### A target transverse speed of sound among crystals of space group C2/m

Which of 11 crystals of space group C2/m has a transverse speed of sound of 3.94 km/s, within 0.10 km/s? We calculated the transverse speed of sound one candidate at a time with PET-OMat-S in UPET. For each candidate the mean nearest-neighbour distance is already known from earlier calculations:

```
candidate  mean nearest-neighbour distance (Å)
NaMnO2                                    2.07
YIn5N6                                    2.33
Cd4Te2SeS                                 2.87
ZrHf3N4                                   2.26
HfNb3O8                                   2.07
Si                                        2.35
Li2AlGaO4                                 1.99
Hf4CdPt                                   2.94
ZnFeB8                                    1.78
V2Cd2O7                                   1.84
MnCoSb6                                   2.56
```

For crystals of space group C2/m, earlier results show a lower transverse speed of sound mostly where the mean nearest-neighbour distance is larger, so this trend guides the search. A first calculation for YIn5N6 yields a transverse speed of sound of 3.36 km/s. Since the result is too low, we chose NaMnO2, whose mean nearest-neighbour distance is smaller at 2.07 Å, and obtained 3.94 km/s. With this the target of 3.94 km/s is met within the tolerance, and this crystal is the answer.